The aim is to find, among 15 crystals of space group R3m, one with a minimum optical phonon frequency of 29.10 cm⁻¹ to within 3.00 cm⁻¹. I compute the minimum optical phonon frequency for one candidate at a time using PET-OMat-S in UPET.

I start from the bulk modulus values of the candidates, known from earlier calculations and collected in the following table.

| candidate | bulk modulus (GPa) |
|---|---|
| Ti2Pt2SiGe | 158.38 |
| Si3Ge3PbC | 73.23 |
| Cd5Hg3SeS7 | 50.21 |
| Si4Ge5Sn | 64.01 |
| TiNbPC | 191.59 |
| AlGa6Sb4As3 | 49.58 |
| Mg5TeSe2S2 | 44.37 |
| MnCo2Pd2 | 144.64 |
| HfTi3C3N | 247.82 |
| CrWMoC2 | 274.81 |
| YSc2Al2N5 | 198.12 |
| HfNbW2C3 | 263.59 |
| In2Ni3PBr | 68.81 |
| AlGa2In2N5 | 145.41 |
| Ta3Co7W3 | 234.49 |

Among crystals of space group R3m, a higher bulk modulus has mostly gone with a higher minimum optical phonon frequency in earlier results, and I rely on this to choose among the candidates.

For the first candidate, Ta3Co7W3, the calculation gives 66.39 cm⁻¹. The result exceeds the target. I therefore choose Ti2Pt2SiGe, whose bulk modulus is lower at 158.38 GPa, and obtain 80.61 cm⁻¹. The result for Ti2Pt2SiGe moved away from the target, against the rule of thumb, so the bulk modulus is not all that matters. Since the value is too high, the next candidate should have a lower bulk modulus. I take Si4Ge5Sn (64.01 GPa), which yields 40.20 cm⁻¹. With the result above the target, I move to Mg5TeSe2S2, whose bulk modulus of 44.37 GPa is lower. The calculation gives 31.84 cm⁻¹. The value agrees with 29.10 cm⁻¹ within the tolerance, so this crystal is the answer to the search.